The aim is to find, among 14 crystals that contain gallium, a crystal whose band gap is 2.75 eV to within 0.10 eV. The band gap was computed with PW91 in GPAW, one candidate at a time. We did not relax the structures again. They had already been relaxed with PBEsol.

The table below lists the mean atomic mass of each candidate, which is already known.

| candidate | mean atomic mass (u) |
|---|---|
| GaAgTeSe (Cc) | 96.04 |
| Sc2Al2GaInN6 (C2) | 34.37 |
| YGa2InN4 (P3m1) | 49.90 |
| Sc2AlGaO6 (P-6m2) | 28.26 |
| Sc3GaO6 (R-3) | 30.06 |
| GaIn2P3 (Imm2) | 65.38 |
| GaInAsP (P3m1) | 72.61 |
| ScGaN2 (P3m1) | 35.67 |
| GaCuSeS (P3m1) | 61.08 |
| AlGa3O6 (Cm) | 33.21 |
| AlGaInAs3 (Imm2) | 72.72 |
| AlGaInSb3 (Imm2) | 96.13 |
| AlGaIn2O6 (P-6m2) | 42.23 |
| GaSb2N3 (P3m1) | 59.21 |

Earlier results for crystals that contain gallium show that those with a higher mean atomic mass mostly have a smaller band gap. We use this to guide the choice of candidates.

The search begins with AlGaInAs3. Its band gap is 0.50 eV. Too low a value calls for a lower mean atomic mass. The next candidate is Sc2Al2GaInN6, at 34.37 u, and it gives 1.82 eV. This is below the target, so we turned to Sc3GaO6, whose mean atomic mass of 30.06 u is lower. Its result is 4.31 eV. The linear estimate based on the last two results is a mean atomic mass of about 32.76 u. We therefore calculated AlGa3O6, whose mean atomic mass of 33.21 u is the closest among those left, and obtained 2.79 eV. The search is complete: this is the crystal being looked for.